**Matching a chosen ionisation energy within a set of films with (110) faces**

This search goes through 8 films with (110) faces looking for an ionisation energy of 4.638 eV within 0.060 eV. The ionisation energy of each candidate comes from a separate revPBE calculation in SIESTA 5.4.2.

The table below lists the band gap of each candidate, taken from earlier calculations.

```
candidate      crystal structure                    film  band gap (eV)
BeTe(110)            zinc blende                  17.8 Å           1.68
BP(110)              zinc blende                   6.4 Å           0.77
CuInS2(110)                I-42d                   7.9 Å           0.80
TiO2(110)                   C2/m                  10.7 Å           2.72
GaAs(110)                      –  8 Å, As at the surface           1.06
Ga2AsP(110)                    –   8 Å, P at the surface           1.11
Ga2SbAs(110)                   –  8 Å, Sb at the surface           0.54
CdBiS2Br(110)               C2/m                   7.8 Å           2.02
```

Previous results for films with (110) faces show ionisation energy mostly increasing with band gap, so the candidates are chosen with that in mind. Our first calculation is for BeTe(110), with a result of 5.204 eV. We need to come down, so we try GaAs(110), whose band gap of 1.06 eV is smaller. The calculation gives 4.650 eV. This crystal meets the target within the tolerance. The search took two runs in total.